Screening crystals that contain antimony for mean nearest-neighbour distance

The aim is a crystal among 14 crystals that contain antimony whose mean nearest-neighbour distance is 2.712 Å, within 0.020 Å. The mean nearest-neighbour distance is obtained with SevenNet-l3i5 in SevenNet for one candidate after another. The table lists the known mean atomic mass of every candidate.

\begin{tabular}{lr}
\hline
candidate & mean atomic mass (u) \\
\hline
YAgSb2 (P4/nmm) & 110.07 \\
BaNa4SrCd2Sb4 (Pm) & 85.73 \\
KBa4Sb3O (I4/mcm) & 107.74 \\
AgSbTe2 (P4/mmm) & 121.21 \\
ScGeSbS4 (I-4m2) & 52.51 \\
Al2GaInSb2As2 (Pm) & 78.98 \\
In3Sb2As (I-4m2) & 110.48 \\
AlGa3In2Sb6 (Cm) & 99.70 \\
BiSbP2O8 (Pm) & 43.39 \\
GaAlSb2 (R3m) & 85.06 \\
Ag3Bi2SbS6 (P-3m1) & 87.97 \\
In10SbAs6P3 (P1) & 90.62 \\
Na2SrCdSb2 (Pmc2\_1) & 81.59 \\
AlSb (zinc blende) & 74.37 \\
\hline
\end{tabular}

Earlier results for crystals that contain antimony show that those with a higher mean atomic mass mostly have a larger mean nearest-neighbour distance. This trend guided the choice of candidates.

For YAgSb2, the first candidate, the mean nearest-neighbour distance comes out as 3.021 Å. The target lies below this value, so In10SbAs6P3, at a lower mean atomic mass of 90.62 u, is calculated next: 2.636 Å. A straight line through the last two results puts the target at a mean atomic mass of about 94.46 u. AlGa3In2Sb6 comes nearest among those left, at 99.70 u, and gives 2.723 Å. The crystal matches the target of 2.712 Å. The search ends after three runs.